# Finding the biaxial strain in the (001) plane that gives Mg2TeSe (I-42d) the minimum direct gap I want

The question is at which biaxial strain in the (001) plane the minimum direct gap of Mg2TeSe (I-42d) reaches 3.28 eV, within 0.01 eV, and HSE06 calculations in VASP 6.6.1 are used to find it. Before these calculations, all structures had been relaxed with r2SCAN. The choice is restricted to -2.4, -1.2, 0, +1.2 and +2.4 %, since those are the only settings at which runs can be made.

At −2.4 %, the first result is 3.35 eV. The first run used the setting at the very end of the range, and its result was too high, so the search continued with the settings on the only side left, beginning with 0 %. It gave 3.21 eV.

Following a linear estimate based on the last two runs, the target lies near −1.2 %. The nearest available choice, −1.2 %, gives 3.28 eV. That falls within the tolerance, so no further runs are needed.